At which biaxial strain in the (0001) plane does the volume per atom of Hf3SnO8 (P3m1) reach 30.07 Å³, within 0.01 Å³? This is determined here through CHGNet 0.3.0+D3(BJ) calculations in the chgnet package. Results can be obtained at 0, +0.5, +1 and +1.5 %. Intermediate or additional settings are not available.

Starting at 0 %, the value obtained is 29.95 Å³. At this stage the result is too low. It is known that stretching a crystal usually gives it more volume. The search therefore moves to +1 %, where the value is 30.08 Å³.

This meets the target within the tolerance. The search concludes after two runs. Interpolation between the calculated points gives about +0.923 % for a value of exactly 30.07 Å³.